Sheets that contain sulfur: looking for a suitable ionisation energy

Here is the search for an ionisation energy of 4.65 eV, within 0.10 eV, among 13 sheets that contain sulfur. The ionisation energy was calculated for one candidate at a time, with HSE06@PBE in GPAW 26.7.0. The structures had already been relaxed with LDA before any of these calculations.

From earlier calculations, the band gap of each candidate is as follows:

| candidate | band gap (eV) |
|---|---|
| PtSnS4 | 2.09 |
| Sn8TeSe4S3 | 1.08 |
| WMo3Se2S6 | 2.39 |
| GeS | 1.80 |
| MoS2 | 2.39 |
| ZrS2 | 2.05 |
| PbS | 2.10 |
| Sb4Te3S3 | 1.10 |
| SnS2 | 2.44 |
| BiSb3S6 | 1.23 |
| GeBi2Te2S2 | 0.58 |
| W3MoSe2S6 | 2.41 |
| Sn4TeSe2S | 0.72 |

Among sheets that contain sulfur, a larger band gap usually goes with a higher ionisation energy, at least in earlier results. That steered which candidates I picked.

The first candidate was PtSnS4, with an ionisation energy of 6.63 eV. That is too high, so the next candidate had a smaller band gap: Sn4TeSe2S, at 0.72 eV. It gave 3.96 eV. Drawing a straight line through the two latest results gives about 1.07 eV for the band gap. Sn8TeSe4S3, at 1.08 eV, is the nearest of the remaining crystals, and its result was 4.22 eV. A linear estimate based on the last two runs points to a band gap of about 1.68 eV, so I took GeS, whose band gap of 1.80 eV is the nearest remaining. It gave 4.69 eV. So this is the crystal in question, and the search ended after four runs.